The question was which of 17 crystals of three elements would reach a maximum zone-centre phonon frequency without LO shift of 140.62 cm⁻¹, to within 20.00 cm⁻¹. To answer it, the maximum zone-centre phonon frequency without LO shift was calculated for one candidate after another with PET-OMat-S, using UPET.

The mean atomic mass of each candidate was already known and is listed in the following table.

```
candidate                  mean atomic mass (u)
Ta5NbN6 (Imm2)                             90.1
Co3WSi8 (Cmmm)                             48.8
CsPbF3 (cubic perovskite)                  79.4
WMoC (P3m1)                                97.3
GeSnN2 (R-3m)                              54.8
CaAl2C2 (P-3m1)                            23.6
Ti4Ni3P8 (P-4m2)                           41.0
Ag3BiS3 (R3c)                              89.8
Ga2Ag3Au3 (P-6m2)                         131.7
GaCuPt (half-Heusler)                     109.4
Co2GeP (P-6m2)                             55.4
AlBP2 (P-4m2)                              24.9
HfC5N8 (I-4)                               25.0
CaMg2Bi2 (P-3m1)                          101.3
TiTa3Co8 (P3m1)                            88.5
TiInAs2 (P3m1)                             78.1
NbMo3O8 (P2/m)                             42.4
```

Among crystals of three elements, a higher mean atomic mass had mostly come with a lower maximum zone-centre phonon frequency without LO shift in earlier results, so this trend was followed when picking candidates. The first calculation was for Ag3BiS3, and the result was 303.13 cm⁻¹. Since the result was above the target, I moved to a higher mean atomic mass and took GaCuPt (109.4 u). This gave 219.93 cm⁻¹. From a straight line through the last two results, the target corresponded to a mean atomic mass of about 128.1 u. Among the candidates left, Ga2Ag3Au3 was nearest at 131.7 u. Its result was 153.97 cm⁻¹. The result was within the tolerance, so this crystal was the one looked for.